Our target is a lattice parameter c of 13.273 Å for Bi2AsSeCl (I-4m2), with a tolerance of 0.006 Å. The quantity to vary is the pressure. Calculations are done with PET-OMat-S in UPET. The calculations are limited to the settings 0, 0.5, 1 and 2 GPa.

Step 1: run at 0 GPa. The value is 13.331 Å. Physics helps here: pressure usually shortens the lattice parameters. The current value is too high. So we move to 1 GPa. Its result is 13.258 Å.

The target lies between the results at 0 GPa and 1 GPa. So we try 0.5 GPa, which lies between them. It gives 13.290 Å. The settings 0.5 GPa and 1 GPa are neighbours. The target 13.273 Å lies between their results. Neither result is within the tolerance, however. The closer of the two is 1 GPa, with 13.258 Å. A straight line between the two results reaches the target at about 0.77 GPa.